Finding the biaxial strain in the (0001) plane that gives Mo2TeSeS2 (P3m1) a chosen mean nearest-neighbour distance

Using LDA in SIESTA 5.4.2, I searched for the biaxial strain in the (0001) plane at which Mo2TeSeS2 (P3m1) has a mean nearest-neighbour distance of 2.458 Å, with a tolerance of 0.001 Å. In practice, runs were possible at the following settings and no others: -3, -2, -1 and 0 %.

At 0 %, the first calculation gives 2.476 Å. It is known that stretching a crystal usually moves its atoms apart. As the result up to this point was too high, this pointed towards −1 %, which gave 2.469 Å. A linear estimate from the last two runs puts the target at roughly −2.6 %, so the next run was at −3 %, the closest setting available. It gives 2.457 Å. This is within the tolerance, so the search ended here.